This search goes through 8 crystals of space group P-31c looking for a band gap of 6.211 eV (tolerance 0.300 eV). Each candidate is calculated on its own, using PBE in Quantum ESPRESSO. From earlier calculations we already know the formation energy for every candidate. Here they are:

| candidate | formation energy (eV/atom) |
|---|---|
| CaLiAlF6 | -3.628 |
| Ta6CN2 | -0.845 |
| CaLiGaF6 | -3.166 |
| LiMgAlF6 | -3.462 |
| SrGeTeS6 | -0.345 |
| CaLiInF6 | -3.094 |
| BaLiGaF6 | -3.210 |
| K2TaNbO6 | -2.580 |

For crystals of space group P-31c, past results show formation energy and band gap mostly moving in opposite directions: a higher formation energy, a smaller band gap. That steers the search. CaLiAlF6 goes first and gives 7.657 eV. Since the value exceeds the target, the next candidate is CaLiInF6, whose formation energy is higher at -3.094 eV/atom. Its result is 5.500 eV. Going by a linear estimate, the target sits at a formation energy of about -3.270 eV/atom. We ran BaLiGaF6 (-3.210 eV/atom), the closest left, and got 6.211 eV. This is the crystal we were looking for, found after three runs.